Objective: find the strain along [100] under uniaxial stress at which the band gap of SiGeSn2O8 (C2) reaches 4.440 eV within 0.004 eV. Each run is an HSE06@PBE calculation in GPAW. Prior to these calculations, all structures were relaxed with PBEsol. Runs are available only at the following settings: -3, -1.5, 0, +1.5 and +3 %.

At 0 %, the calculated value is 4.421 eV. The value is too low, and the direction of change is not yet known. A second run at -1.5 % gives 4.393 eV. Assuming a linear dependence between the last two runs gives +1.0 %. The closest setting available, +1.5 %, yields 4.441 eV. The tolerance is met. No further runs are made.